**Search over pressure for the target lattice parameter a of ThAu2 (P6/mmm)**

This memo records a search for the pressure at which ThAu2 (P6/mmm) has a lattice parameter a of 4.741 Å, within 0.002 Å, using r2SCAN in the unnamed code. The set of permitted settings is 0, 1.5, 3, 4.5 and 6 GPa. Runs outside this set are not possible.

At 1.5 GPa, the first result is 4.765 Å. Pressure usually shortens the lattice parameters. With the value too high, this points to 3 GPa as the next setting. Result: 4.755 Å. A straight line through the last two runs reaches the target at about 5.1 GPa. The nearest available setting is 4.5 GPa, which gives 4.745 Å. The last step went in the right direction but not far enough. The next run is at 6 GPa, further on. It gives 4.735 Å. The results for the adjacent settings 4.5 GPa and 6 GPa enclose 4.741 Å, yet each lies outside the tolerance. The closest result belongs to 4.5 GPa and amounts to 4.745 Å. Joining the two results by a straight line gives an estimate of about 5.1 GPa for the target.